Among 11 crystals that contain zinc, we are looking for one whose longitudinal speed of sound is 5.01 km/s, to within 0.06 km/s. Each candidate is calculated in turn with Stillinger-Weber in LAMMPS.

For each candidate, the volume per atom is already known from earlier calculations. The values are collected in the following table.

| candidate | structure | volume per atom (Å³) |
|---|---|---|
| Zn4Cd2Te3S3 | Cm | 25.5 |
| Zn5CdTeSe3S2 | Cm | 23.6 |
| ZnCd2Hg3Te3Se3 | Cm | 29.8 |
| ZnCdHgTe3 | Imm2 | 31.9 |
| ZnHg5Te6 | P31m | 32.8 |
| ZnTe | zinc blende | 28.4 |
| ZnCd7Te8 | P3m1 | 33.2 |
| ZnCd2SeS2 | P3m1 | 24.0 |
| ZnCd2HgSe4 | P-4m2 | 26.5 |
| ZnCdTe2 | Pmc2_1 | 31.1 |
| ZnSe | zinc blende | 22.8 |

We can use what earlier results tell us about crystals that contain zinc. In these, the ones with a larger volume per atom mostly have a lower longitudinal speed of sound, and this steers the search.

Our first calculation is for ZnHg5Te6, with a result of 2.88 km/s.

Too low. The next candidate should have a smaller volume per atom, so we pick Zn5CdTeSe3S2, with 23.6 Å³, and get 4.97 km/s.

This is the crystal we were looking for.